Which share of B replaced by Al gives the wanted lattice parameter a for BN (single layer)

The task is to find the share of B replaced by Al at which the lattice parameter a of BN (single layer) reaches 2.507 Å, within 0.020 Å. Calculations with SevenNet-0 in SevenNet answer it. The search is limited to 0, 25, 50 and 75 %. Runs cannot be made at any other setting.

The search starts at 50 %. The result is 2.828 Å. That is too high. The direction is not yet known. A second run goes at 0 %. It gives 2.506 Å. The target is met. The search ends here, after two runs.